The aim is to find which of 8 crystals that contain aluminium has a volume per atom of 16.4 Å³, to within 0.5 Å³. The volume per atom is calculated for one candidate at a time with PET-MAD-S 1.6 in UPET 0.3.1.

For each candidate, the mean atomic mass is known in advance:

| candidate | structure | mean atomic mass (u) |
|---|---|---|
| AlGa2In3N6 | Amm2 | 49.58 |
| ScAlGa4N6 | Cm | 36.24 |
| Al2Ga3InAs4P2 | P1 | 61.63 |
| AlInAsN | Pmm2 | 57.68 |
| AlIn2N3 | P3m1 | 49.77 |
| CaAl4PbTe8 | P422 | 98.29 |
| YAl3N4 | Pm-3m | 28.23 |
| AlAgS2 | I-42d | 49.74 |

Candidates are picked using a trend seen in earlier results for crystals that contain aluminium, where a higher mean atomic mass mostly goes with a larger volume per atom. The first calculation, for YAl3N4, gives a volume per atom of 10.3 Å³. Too low, so AlIn2N3 is chosen next for its higher mean atomic mass of 49.77 u. Its result is 13.8 Å³. A straight line through the last two results puts the target at a mean atomic mass of about 65.77 u. Of the candidates left, Al2Ga3InAs4P2 comes nearest (61.63 u), and it gives 22.8 Å³. As the result is too high, the search moves to a lower mean atomic mass, choosing AlInAsN (57.68 u). This gives 18.3 Å³. Search closed after four runs. On the evidence gathered, the wanted mean atomic mass should lie between 49.77 u and 57.68 u. None of the candidates not yet calculated falls in that window. Of those calculated, AlInAsN came nearest, at 18.3 Å³.